At which pressure does the effective electron mass of KHf2BiO6 (Amm2) reach 1.06 mₑ, within 0.01 mₑ? We answer this with r2SCAN calculations in VASP. The setting must come from the list 0, 5, 10 and 15 GPa, as these are the only values at which a run is possible.

The first run, at 5 GPa, gives 1.10 mₑ.

We are above the target but cannot yet tell which way to move, so we calculate at 0 GPa as well. This gives 1.14 mₑ.

A linear estimate from the last two runs places the target near 10.0 GPa. We run at 10 GPa, the closest available setting, and obtain 1.06 mₑ.

The result is close enough to the target of 1.06 mₑ, so no further run is needed.